So here's the problem: for CaZn5 (P6/mmm), what share of Zn replaced by Cu gives a lattice parameter c of 4.05 Å, to within 0.01 Å? We'll work it out with vdW-DF-cx calculations in SIESTA. The set of possible runs is limited to 0, 40, 60, 80 and 100 %.

So first we try 60 %. That gives 4.09 Å.

That's over the target, and a single run doesn't show the direction. So we try 100 %, and that gives 4.00 Å.

A linear estimate from the last two points puts the target near 78 %. So we go to 80 %, the closest available setting, and get 4.05 Å.

That is within the tolerance, so the search ends here, after three runs.

For reference, here is every run in the order it was made.

| share replaced (%) | c (Å) |
|---|---|
| 60 | 4.09 |
| 100 | 4.00 |
| 80 | 4.05 |